The question is which of 14 crystals of space group Pm-3m has a Debye temperature of 902.39 K, within 20.00 K. We calculate the Debye temperature with r2SCAN in VASP 6.6.1, one candidate at a time. The mean atomic mass of every candidate is known in advance, so here it is.

| candidate | mean atomic mass (u) |
|---|---|
| Pb4Te3Se | 161.3 |
| HgPb3Te4 | 166.6 |
| Ti3VN4 | 31.3 |
| K3TeF | 52.8 |
| Ti3AlC | 36.5 |
| Ca3SnSe4 | 69.4 |
| Pb4Te3S | 155.5 |
| As | 74.9 |
| Co4N | 49.9 |
| Zr3VC4 | 46.6 |
| Y3ScP4 | 54.4 |
| Ca3SnO | 51.0 |
| Nb4CN3 | 53.2 |
| Y3InP4 | 63.2 |

Earlier results for crystals of space group Pm-3m show that those with a higher mean atomic mass mostly have a lower Debye temperature. That gives us a way to choose the next candidate.

First we calculate K3TeF. The result is 245.48 K.

The value is below the target, so we move to Ti3VN4, with its lower mean atomic mass of 31.3 u. It gives 902.37 K.

This result falls within the tolerance, which makes this crystal the one being looked for.